We have 11 crystals with the Heusler structure that contain tin and want the one whose minimum optical phonon frequency is 86 cm⁻¹, give or take 3 cm⁻¹. Each candidate is calculated separately with PBEsol in GPAW.

Earlier calculations give the following volumes per atom for the candidates:

```
candidate  volume per atom (Å³)
LiPd2Sn                   15.32
CdAg2Sn                   19.61
LiAg2Sn                   17.56
Ag2AuSn                   18.48
CuAu2Sn                   17.36
LiPdSn2                   18.62
TiFe2Sn                   13.28
ZnAg2Sn                   18.19
Ni2AuSn                   14.28
Ni2PdSn                   13.56
CuAg2Sn                   17.01
```

Looking at earlier results for crystals with the Heusler structure that contain tin, the ones with a larger volume per atom mostly show a lower minimum optical phonon frequency, so the volume per atom serves as a guide in the choice. The first candidate is Ni2PdSn, and its minimum optical phonon frequency comes out at 158 cm⁻¹. To bring the value down, the next candidate needs a larger volume per atom. That is CuAg2Sn, with 17.01 Å³, which gives 98 cm⁻¹. The linear estimate through the last two runs is a volume per atom near 17.70 Å³. The best match left is LiAg2Sn, with 17.56 Å³, giving 88 cm⁻¹. So this crystal is the one, found after three runs.